Among 9 crystals that contain chlorine, a crystal with a refractive index of 1.70 ± 0.02 is sought. Candidates are calculated one by one with PBEsol in VASP. Values of the band gap from earlier calculations are given for each candidate in the table below.

```
candidate                  band gap (eV)
Sr3PCl3 (Pm-3m)                    1.466
Tl2AgBiCl6 (Fm-3m)                 1.513
K4I3Cl (Im-3m)                     3.492
Cs2NaLaBr4Cl2 (I4/mmm)             4.384
KCdCl3 (cubic perovskite)          1.718
K4IBr2Cl (I4/mmm)                  3.810
KAg2Cl3 (Immm)                     1.448
LiClO4 (P4_2/nmc)                  5.510
AgCl (CsCl type)                   0.449
```

Earlier results for crystals that contain chlorine show that those with a larger band gap mostly have a lower refractive index. This guides the choice of candidates. First, KCdCl3 is calculated, giving 1.82. Too high. Moving to a larger band gap, K4I3Cl (3.492 eV) is calculated next and gives 1.79. Since the result exceeds the target, the search turns to Cs2NaLaBr4Cl2, whose band gap is larger, at 4.384 eV. Its result is 1.73. The value is above the target. The next candidate, LiClO4, has a larger band gap (5.510 eV) and gives 1.45. The closest result was that of Cs2NaLaBr4Cl2, 1.73. By the computed values and the search rule, the wanted band gap lies between 4.384 eV and 5.510 eV. The list of untried candidates contains none in this range, and the search ends here without a match.